The question here is what biaxial strain in the (001) plane brings the density of Si3Ge (C2) to 3.15 g/cm³, to within 0.01 g/cm³. Calculations with Tersoff in LAMMPS answer it. Calculations were possible at -4.5, -3, -1.5 and 0 %, and at no other settings.

Run 1 at 0 % comes out at 2.97 g/cm³. The value so far is too low. Since stretching a crystal usually lowers its density, the next run goes to -1.5 %, which gives 3.03 g/cm³.

A linear estimate gives about -4.5 %. The closest available setting is -4.5 %, with 3.15 g/cm³. This one is inside the tolerance, and the search ends with three runs.